## What pressure gives GaAs (zinc blende) the lattice parameter a we want?

At which pressure does the lattice parameter a of GaAs (zinc blende) reach 5.6226 Å, give or take 0.0020 Å? Calculations with bond-order in LAMMPS can answer that. Only 0, 0.5, 1, 1.5 and 2 GPa are available as settings for the runs.

A first calculation at 0 GPa yields 5.6641 Å. With the current value too high, we can use a simple physical fact. Pressure usually shortens the lattice parameters. Following this, the search moves to 1 GPa and obtains 5.6396 Å.

The last two runs, joined by a straight line, reach the target at roughly 1.69 GPa. So the next run is at 1.5 GPa, the nearest setting available, giving 5.6278 Å. The result moved toward the target without reaching it. A run further on, at 2 GPa, gives 5.6164 Å. The search ends without a match. Settings 1.5 GPa and 2 GPa sit next to each other and bracket the target of 5.6226 Å, but both results miss it by more than the tolerance. Of the two, 1.5 GPa comes closer, with 5.6278 Å. Drawing a straight line between them puts the target at roughly 1.73 GPa.